Target: a refractive index of 1.873, with a tolerance of 0.030. Candidates: 12 crystals that contain oxygen. Each is calculated in turn with PBEsol in Quantum ESPRESSO. These calculations start from structures that had already been relaxed with LDA. For each candidate, the band gap from earlier calculations is listed here.

```
candidate                  band gap (eV)
BaZrO3 (cubic perovskite)          3.199
HfO2 (rutile)                      4.082
BaTiO3 (cubic perovskite)          1.825
BaTiO3 (P4mm)                      1.849
GeO2 (rutile)                      1.896
LiAlO2 (R-3m)                      6.718
K2TaNbO6 (Fm-3m)                   1.839
BaTiO3 (R3m)                       2.152
MgO (zinc blende)                  3.695
AlAgO2 (R-3m)                      1.028
BaTiO3 (Amm2)                      2.049
SiO2 (rutile)                      5.659
```

Earlier results for crystals that contain oxygen show that those with a larger band gap mostly have a lower refractive index. We use this to guide the choice. The first candidate is LiAlO2, with a refractive index of 1.763. That's too low, so next is a crystal with a smaller band gap: HfO2, at 4.082 eV. It gives 2.147. Following a straight line through the last two points, we look for a band gap near 5.963 eV. That leads to SiO2 (5.659 eV), with a result of 1.859. This is the crystal we were looking for, so the search ends here.